This memo tracks a search over 10 crystals of four elements. Target mean nearest-neighbour distance: 2.8566 Å, within 0.0200 Å. Runs use MACE-MPA-0 in MACE, one crystal at a time.

The search starts from the known mean atomic mass of each crystal, listed here.

| candidate | mean atomic mass (u) |
|---|---|
| La2LuScO6 (P3m1) | 59.4 |
| Ga2BSbAs2 (I-4m2) | 70.3 |
| ZrSiGeN4 (Pm) | 35.4 |
| Ba3Hf2TaO9 (P4/mmm) | 72.9 |
| LaTaPb2O6 (R-3) | 83.0 |
| Ba3Hf2SnO9 (P4/mmm) | 68.8 |
| TiNi5Si2B (Amm2) | 45.4 |
| Ga2In2Sb3As (R3m) | 101.2 |
| AuPdSn6Bi2 (C2) | 143.4 |
| Ti3SnPb2O9 (P4/mmm) | 54.7 |

Earlier results for crystals of four elements show that a higher mean atomic mass mostly goes with a larger mean nearest-neighbour distance. This guides the choice.

Ba3Hf2TaO9 is calculated first and gives 2.2552 Å. The value falls short. A crystal with a higher mean atomic mass should help. AuPdSn6Bi2, at 143.4 u, gives 2.8599 Å. That matches the target of 2.8566 Å. This is the crystal sought.